Problem: at which strain along [0001] under uniaxial stress does the band gap of MoSe2 (P6_3/mmc) reach 0.751 eV, within 0.008 eV? We answer this with calculations using LDA in PySCF. All crystal structures had been optimized with PBE+D3(BJ) before the calculations. The calculations are limited to the settings -1, 0, +1 and +2 %.

A first calculation at 0 % yields 0.700 eV. That is too low. A single point does not show the trend. A run at +1 % gives 0.753 eV.

This is within the tolerance. The search ends here. Interpolation between the calculated points gives about +0.96 % for exactly 0.751 eV.